This search concerns ZnHgSnS4 (I-4): which share of S replaced by Se gives a mean nearest-neighbour distance of 2.41 Å, within 0.01 Å? Each run is a PBEsol calculation in GPAW. We can only run the calculations at 0, 25, 50, 75 and 100 %.

The first run, at 100 %, gives 2.50 Å.

The value from the first run, made at the extreme setting, is too high. With only one direction left, we take 75 % next. The result is 2.43 Å.

This moved in the right direction, though not far enough. The next run is further on, at 50 %, and gives 2.41 Å.

This is within the tolerance, so the search ends here.